Biaxial strain in the (001) plane as a means of fixing the strain normal to the plane of Hf2TiMoSi4 (Pm)

The question is at which biaxial strain in the (001) plane the strain normal to the plane of Hf2TiMoSi4 (Pm) comes to -1.36 % to within 0.30 %. It is answered by calculations with SevenNet-l3i5 in SevenNet. Calculations can be carried out at the following settings only: -2, -1, +1 and +2 %.

An initial run at -1 % returns 1.29 %.

The current result is too high. It is known that a crystal that is stretched in a plane usually gets thinner across it, so the search moves to +1 %, where the value is -1.24 %.

This meets the target of -1.36 % within the tolerance, and the search stops here.